### Screening crystals that contain scandium for a target effective electron mass

To find a crystal among 9 crystals that contain scandium whose effective electron mass equals 0.38 mₑ within 0.02 mₑ, we calculated the effective electron mass candidate by candidate using r2SCAN in VASP 6.6.1. For each candidate, the minimum direct gap obtained in earlier calculations is given in the table below.

| candidate | structure | minimum direct gap (eV) |
|---|---|---|
| KScAg4O4 | I-4m2 | 1.46 |
| LuSc2AlO6 | P-6m2 | 4.11 |
| ScH3C3O6 | R3m | 4.02 |
| YSc2AlN4 | P4/mmm | 0.60 |
| Sc2ZnO4 | R3m | 3.54 |
| Sc3GaN4 | Pm | 1.81 |
| Sc7InN8 | Cmmm | 0.64 |
| YScAl2O6 | P-3m1 | 4.98 |
| YScGa2N4 | Cm | 1.81 |

For crystals that contain scandium, a larger minimum direct gap has mostly been found alongside a larger effective electron mass in earlier results, which informed the order in which candidates were examined. The initial calculation, for Sc2ZnO4, gives 0.80 mₑ. The value exceeds the target, and we therefore selected KScAg4O4, whose minimum direct gap of 1.46 eV is smaller. Its calculation gives 0.39 mₑ. This crystal is therefore the one sought, and the search ended after two runs.